At which biaxial strain in the (0001) plane does the minimum direct gap of Mg2TeS (P3m1) come to 3.653 eV, within 0.020 eV? We answer this with calculations using GLLB-SC in GPAW 26.7.0. All structures used here had first been relaxed with PBEsol. Calculations were possible only at -2, -1, 0, +1 and +2 %.

Starting with 0 %, we get 3.477 eV. That is too low, and one run does not tell us which way to go, so a second run follows at −1 %. It gives 3.346 eV. A linear estimate from the last two runs puts the target near +1.3 %, so we run at +1 %, the closest setting available, and get 3.598 eV. The step helped but fell short, so we push on to +2 %. The result is 3.713 eV. Between the neighbouring settings +1 % and +2 %, the result passes from one side of 3.653 eV to the other, yet neither value is within the tolerance. We therefore keep +1 %, which gives 3.598 eV. A straight line through the two results suggests that the target would be met at about +1.5 %.

The runs discussed so far are summarised below in the order in which they were performed.

| strain (%) | minimum direct gap (eV) |
|---|---|
| 0 | 3.477 |
| −1 | 3.346 |
| 1 | 3.598 |
| 2 | 3.713 |